# Finding the biaxial strain in the (111) plane that gives WO3 (ReO3 type) a chosen density

We seek the biaxial strain in the (111) plane at which WO3 (ReO3 type) has a density of 6.925 g/cm³, within 0.009 g/cm³. The calculations use PBE in VASP. The search is limited to the settings -1.6, -0.8, 0, +0.8 and +1.6 %.

We start at 0 %. The result is 6.833 g/cm³.

The value so far is too low. We know that stretching a crystal usually lowers its density. The next setting is therefore -1.6 %. It gives 6.927 g/cm³.

This is within the tolerance. The search ends.

Between the runs, the value would be exactly 6.925 g/cm³ near -1.566 %.